Calculations with PBEsol, run in the unnamed code, are made one candidate at a time to find which of 8 films that contain tellurium reaches a maximum atomic spin moment of 1.7 μB, within 0.1 μB.

Earlier calculations give the mean nearest-neighbour distance for every candidate, as shown in the table.

| candidate | crystal structure | film | mean nearest-neighbour distance (Å) |
|---|---|---|---|
| MnCoTeC(100) | Pmn2_1 | 8.8 Å | 2.012 |
| Ba2TiMnTeSe5(10-10) | – | 12 Å, Te at the surface | 2.638 |
| Mn4P3Te(100) | – | 10 Å, Te at the surface | 2.312 |
| Mn2TeSe(11-20) | R3m | 6.3 Å | 2.506 |
| Mn3Cd2Te5(11-20) | R3m | 9.0 Å | 2.683 |
| FeCoTe2(100) | Imm2 | 9.8 Å | 2.454 |
| CrIn2TeO8(010) | Cmmm | 6.9 Å | 1.957 |
| Cr3Te4(110) | C2/m | 7.5 Å | 2.632 |

Among films that contain tellurium, a larger mean nearest-neighbour distance mostly goes with a larger maximum atomic spin moment, according to earlier results. The search uses this to choose the next candidate.

For Cr3Te4(110), the first candidate, the calculated maximum atomic spin moment is 3.2 μB. Too high. A smaller mean nearest-neighbour distance should help, so Mn4P3Te(100) (2.312 Å) comes next and yields 2.6 μB. Since the value is too high, we turn to MnCoTeC(100), with a smaller mean nearest-neighbour distance of 2.012 Å. The result is 1.8 μB. The result is close enough to 1.7 μB, so this crystal is the one the search was looking for.